Our goal here: a volume per atom of 11.47 Å³ for MgZnO2 (R3m), within 0.03 Å³, by choosing the right biaxial strain in the (0001) plane. All runs are done with PET-MAD-S 1.6+D3(BJ) in UPET 0.3.1. Calculations are limited to this set: -4.5, -3, -1.5 and 0 %.

The first setting is -3 %, which gives 11.24 Å³.
The result so far is too low. Since stretching a crystal usually gives it more volume, the next run uses 0 %, which gives 11.68 Å³.
Drawing a straight line through the last two results, the target lies near -1.4 %. The nearest available setting, -1.5 %, gives 11.46 Å³.
That falls within the tolerance, so the search is finished.

All runs from this page are collected below, in the order in which they were done.

```
strain (%)	volume per atom (Å³)
-3	11.24
0	11.68
-1.5	11.46
```